The target was a density of states near the Fermi level of 0.76 states/eV per atom, with a tolerance of 0.05 states/eV per atom, and the candidates were 16 crystals that contain palladium. Each run used r2SCAN in Quantum ESPRESSO and covered a single candidate. The calculations started from structures that had been relaxed with PBEsol. Before any runs were made, the mean atomic mass of every candidate was available, and the table listed it.

```
candidate	mean atomic mass (u)
LaPd2 (P6/mmm)	117
Co2Pd (P-6m2)	75
NiPdSi (half-Heusler)	64
Fe5Co4Pd (P4/mmm)	62
Ti2NiPdSi4 (Pm)	47
FePd (CsCl type)	81
NiPd (P-3m1)	83
MnCoNiPd (Pmm2)	70
CoPd (P4/mmm)	83
PdRh (P4/mmm)	105
Ni3Pd2RuSi3 (Amm2)	64
Ni2Pd (CdI2 type)	75
LiPd (CsCl type)	57
LiPd (R-3m)	57
NiPd2RuSi4 (Pm)	61
BaMnPd2 (P4/mmm)	101
```

The choice was guided by earlier results for crystals that contain palladium: among them, a higher mean atomic mass mostly came with a higher density of states near the Fermi level.

For the first candidate, MnCoNiPd, the calculation gave 0.53 states/eV per atom.

The last value fell short of the target, so FePd, with its higher mean atomic mass of 81 u, was calculated next, giving 1.05 states/eV per atom.

Being too high, the result led to the choice of Co2Pd, a crystal with a lower mean atomic mass of 75 u, which yielded 0.79 states/eV per atom.

The result was within the tolerance of the target, which identified this crystal as the one sought.